Our aim is a crystal with a substitution energy of 1.2 eV, within 0.1 eV, among 9 point defects in crystals that contain gallium. We calculate candidates one after the other with PET-OMat-S+D3(BJ) in UPET. The table shows the distance to the site's neighbours of every candidate, taken from earlier calculations.

```
candidate	crystal structure	defect	mean distance to neighbours (Å)
Al2Ga3In3As8	P3m1	Si-doped, cell of 48 atoms	2.426
Ga4Te2SeS	P3m1	Zn-doped, cell of 32 atoms	2.436
GaInTeSe	P3m1	Si-doped, cell of 32 atoms	2.610
Ga4TeSeS2	P3m1	Br-doped, cell of 32 atoms	2.615
GaCuTeS	I2_12_12_1	As-doped, cell of 32 atoms	2.379
AlGaIn2SbAs3	Pm	Fe-doped, cell of 32 atoms	2.428
Al2GaB3P3N3	P-62m	Pb-doped, cell of 36 atoms	2.089
GaAl3N4	P-43m	Si-doped, cell of 32 atoms	1.784
AlGa3P4	P-43m	Fe-doped, cell of 32 atoms	2.277
```

The search relies on earlier results for point defects in crystals that contain gallium, in which a larger distance to the site's neighbours mostly comes with a lower substitution energy.

We start with Si-doped Al2Ga3In3As8, which gives 1.0 eV. The result is too low, so we move to a crystal with a smaller distance to the site's neighbours: Fe-doped AlGa3P4, with 2.277 Å. It gives 1.9 eV. By linear estimate from the last two results, the target lies near a distance to the site's neighbours of 2.393 Å. The closest remaining candidate, As-doped GaCuTeS at 2.379 Å, gives 1.2 eV. With this result the crystal matches 1.2 eV, and the search stops after three runs.